Runs with PBE in VASP are used to find the biaxial strain in the (001) plane at which Ba3Zr2HfO9 (Cmmm) reaches a strain normal to the plane of −0.239 %. A deviation of up to 0.050 % is accepted. Calculations are available only at -1, -0.5, +0.5 and +1 %.

At −1 %, the first run gives 0.557 %. A result that is too high calls for a change of setting. The change is chosen because a crystal that is stretched in a plane usually gets thinner across it. −0.5 % is taken next. It yields 0.274 %. The last two runs define a straight line. It meets the target at about +0.41 %. The next run is at +0.5 %, the nearest available setting, and gives −0.265 %. The tolerance is met. The search took three runs in total.